**A target mean nearest-neighbour distance among crystals that contain tungsten**

The question is which of 12 crystals that contain tungsten has a mean nearest-neighbour distance of 2.5888 Å. A tolerance of 0.0300 Å is allowed. Each candidate is calculated one at a time with PET-OMat-S in UPET. We already know the mean atomic mass of every candidate. The table lists these values.

```
candidate             mean atomic mass (u)
Li2ZrWO6 (R3)                         38.5
TaW2Mo (C2/m)                        161.1
Hf2WMoN4 (C2/m)                       86.6
WMo3N4 (P-6m2)                        66.0
TaNbW2 (P4mm)                        160.4
PtWSi (half-Heusler)                 135.7
WSi2 (P6/mmm)                         80.0
Ru3W3P2 (Pm)                         114.6
HfCr2WN4 (P3m1)                       65.3
Ta2WSi3 (Cmcm)                       105.0
CuPtW2 (Pmm2)                        156.6
W2MoO9 (Cmmm)                         50.6
```

Earlier results for crystals that contain tungsten show a pattern. Those with a higher mean atomic mass mostly have a larger mean nearest-neighbour distance. This guides the choice.

We start with TaW2Mo. The result is 2.7658 Å. This is too high. So a crystal with a lower mean atomic mass comes next. That is PtWSi, with a mean atomic mass of 135.7 u. It gives 2.5717 Å. This crystal meets the target of 2.5888 Å. The search stops here.